We want the volume per atom of Ta6MnCoC8 (C2/m) to come to 10.38 Å³, give or take 0.01 Å³, by changing the biaxial strain in the (100) plane. Each run is a calculation with MACE-MPA-0 in MACE 0.3.16. Only the following settings are available for runs: -1, 0, +1 and +2 %.

The run at 0 % comes first and gives 10.30 Å³. Here stretching a crystal usually gives it more volume. With the value so far too low, that places the next run at +2 %, and the result there is 10.44 Å³. If the value changes linearly, the target lies at about +1.1 %. So we take +1 %, the nearest setting, and find 10.37 Å³. Since this is within the tolerance, the search is finished after three runs.